## A search by minimum direct gap among crystals that contain zinc

We search 15 crystals that contain zinc for a minimum direct gap of 2.1 eV, within 0.1 eV. The calculations use r2SCAN in VASP. One candidate is done at a time. The crystal structures were relaxed beforehand with a different method, PBEsol.

The mean atomic mass of each candidate is already known:

| candidate | mean atomic mass (u) |
|---|---|
| Zn2CdHgS4 (P3m1) | 71.50 |
| Mg2Zn3O5 (Imm2) | 32.47 |
| Zn2HgTe3 (I-4m2) | 119.02 |
| Zn2TeS (R3m) | 72.60 |
| CaZnO2 (C2/m) | 34.36 |
| Zn3CdHgS5 (R3m) | 66.94 |
| Zn4CdS5 (R3m) | 53.42 |
| ZnPbS2 (Cm) | 84.17 |
| ZnHgS2 (P-6m2) | 82.52 |
| Zn3Hg2Se3S2 (R3m) | 89.84 |
| K2ZnO2 (Immm) | 35.11 |
| Zn2Be3Cd2S7 (R3m) | 43.36 |
| MgZn2O3 (P6_3mc) | 33.84 |
| ZnCdO2 (P-4m2) | 52.45 |
| MgZn4O5 (P6_3mc) | 36.58 |

Earlier data on crystals that contain zinc help here. Those with a higher mean atomic mass tend to have a smaller minimum direct gap. So the mean atomic mass points to the next candidate.

1. For ZnCdO2, the first candidate, the calculation gives 0.4 eV.
2. Since the result is too low, the next candidate has a lower mean atomic mass. This is Mg2Zn3O5, with 32.47 u. Its result: 2.1 eV.

This is the crystal that was sought.